At which biaxial strain in the (001) plane does Fe9CoPd2 (P4/mmm) attain a mean nearest-neighbour distance of 2.4995 Å (tolerance 0.0006 Å)? This is addressed with EAM calculations performed in LAMMPS 22 Jul 2025. Calculations are available only at the following settings: -0.75, 0, +0.75 and +1.5 %.

An initial run at 0 % gives 2.4906 Å. The result so far is too low. Given that stretching a crystal usually moves its atoms apart, +1.5 % is chosen next and yields 2.4994 Å. This lies within the tolerance, and the search ends.